### Search over share of Te replaced by Br for the film height of Bi2Te3 (sheet)

Target: a film height of 7.208 Å for Bi2Te3 (sheet), to within 0.010 Å. Variable: share of Te replaced by Br. Calculations: PBEsol, GPAW. Calculations are available only at 0, 4.76, 8.33 and 16.67 %.

At 8.33 %, the calculation yields 7.378 Å. This is too high. The direction of the dependence is not yet known, so a second run is made at 4.76 %. It gives 7.411 Å. The change went against the target, so the next setting, 16.67 %, lies on the other side. It gives 7.210 Å. This satisfies the tolerance for the target value 7.208 Å, and the search ends after three runs.

Complete list of runs, in order of execution:

| share replaced (%) | height (Å) |
|---|---|
| 8.33 | 7.378 |
| 4.76 | 7.411 |
| 16.67 | 7.210 |